### Finding the pressure that gives La2V2O9 (C2/m) a target lattice parameter c

Using SIESTA 5.4.2 with PBE, we search for the pressure at which La2V2O9 (C2/m) has a lattice parameter c of 6.320 Å, to within 0.020 Å. Runs can be done at 0, 2.5, 5, 7.5 and 10 GPa, but not at any setting in between or beyond.

The first run, at 0 GPa, gives 6.524 Å. The value we have is too high, and we know that pressure usually shortens the lattice parameters. That points us to 5 GPa. This run gives 6.389 Å. A straight line through the last two runs reaches the target at about 7.6 GPa. The nearest available setting is 7.5 GPa, which gives 6.307 Å. That falls close enough to 6.320 Å, and the search is done.

The following table gathers the runs above, listed in the sequence in which they were performed.

<table>
<tr><th>pressure (GPa)</th><th>c (Å)</th></tr>
<tr><td>0</td><td>6.524</td></tr>
<tr><td>5</td><td>6.389</td></tr>
<tr><td>7.5</td><td>6.307</td></tr>
</table>